## Controlling the formation energy of Si5Ge3Sn2 (Cm) through the share of Ge replaced by C

To determine the share of Ge replaced by C at which Si5Ge3Sn2 (Cm) attains a formation energy of 0.2400 eV/atom, within 0.0100 eV/atom, a series of r2SCAN calculations was carried out in VASP 6.6.1. Only the settings 0, 33.3, 66.7 and 100 % can be examined, as the runs are restricted to these values.

The first calculation, at 100 %, gives 0.3101 eV/atom. With the first run placed at one end of the range of settings and its result too high, the remaining candidates all lay on one side, and the following run, at 66.7 %, gave 0.2337 eV/atom. This lies within the tolerance, and the search ended there. Exactly 0.2400 eV/atom would correspond, by interpolation between the runs, to roughly 69.4 %.